Using GFN1-xTB in tblite, we calculate the volume per atom of 8 crystals that contain molybdenum one by one until a value of 17.40 Å³, within 0.06 Å³, turns up. Here are the candidates with their known mean atomic masses:

\begin{tabular}{lrr}
\hline
candidate & structure & mean atomic mass (u) \\
\hline
NbWMo2S8 & P3m1 & 60.4 \\
LiMo6Se8 & R-3 & 81.0 \\
NbWMo2S8 & Pmm2 & 60.4 \\
W3MoSe6S2 & Pm & 98.8 \\
TaMo3S8 & P-6m2 & 60.4 \\
Nb2Mo2SeS5 & Pm & 61.7 \\
WMoSe3S & P3m1 & 91.5 \\
VWMo2S8 & Pmm2 & 56.9 \\
\hline
\end{tabular}

We choose candidates with one rule in mind: in earlier results for crystals that contain molybdenum, those with a higher mean atomic mass mostly had a larger volume per atom.

The calculation for NbWMo2S8 (Pmm2), our first candidate, gives a volume per atom of 17.15 Å³.

That's too low, so next is a crystal with a higher mean atomic mass: Nb2Mo2SeS5, at 61.7 u. It gives 17.42 Å³.

The result is close enough to 17.40 Å³, so we have found the crystal we were after.